Calculations with PET-OMAD-S (UPET) are used to find the share of Te replaced by S that brings the mean nearest-neighbour distance of Sc2Te2Se (single layer) to 2.550 Å, within 0.010 Å. Calculations are available only at the following settings: 0, 25, 50, 75 and 100 %.

The search starts at 25 %, giving 2.715 Å. The value exceeds the target, and the direction of change is not yet known. A run at 75 % gives 2.586 Å. A straight line through the last two runs reaches the target at about 89 %. The nearest available setting, 100 %, gives 2.554 Å. With this result inside the tolerance, the search concludes after three runs.